**Transverse strain of KLaRu2O6 (P4/mmm) as a function of strain along [001] under uniaxial stress**

Calculations with PBE in VASP are used to find the strain along [001] under uniaxial stress that gives KLaRu2O6 (P4/mmm) a transverse strain of 0.539 %, with a tolerance of 0.090 %. Runs are available at -2.4, -1.2, +1.2 and +2.4 % and at no intermediate or further settings.

At +1.2 %, the first calculation gives −0.488 %.

It is known that a crystal that is stretched in one direction usually shrinks across it. With the current value too low, this points to −2.4 % as the next setting. The run gave 0.946 %.

From the last two runs, a linear estimate gives roughly −1.4 %. The next run is therefore at −1.2 %, the nearest possible setting, and gives 0.483 %.

Since this is close enough to 0.539 %, the search is complete.